The target was a strain normal to the plane of -1.1 % for Zr2TiC (P6_3/mmc), with a tolerance of 0.1 %, and the setting to find was the biaxial strain in the (0001) plane. All runs used PBEsol in VASP. I was limited to runs at -1.6, -0.8, +0.8 and +1.6 %, so no intermediate settings were tried.

The starting point was -1.6 %, and the run there gave 1.1 %.

Since a crystal that is stretched in a plane usually gets thinner across it and the current value was too high, the next run went to -0.8 %. That run gave 0.6 %.

The last two runs, joined by a straight line, pointed to about +1.92 %. The closest setting I could use was +1.6 %, and it gave -1.1 %.

Since that was close enough to -1.1 %, no further runs were needed.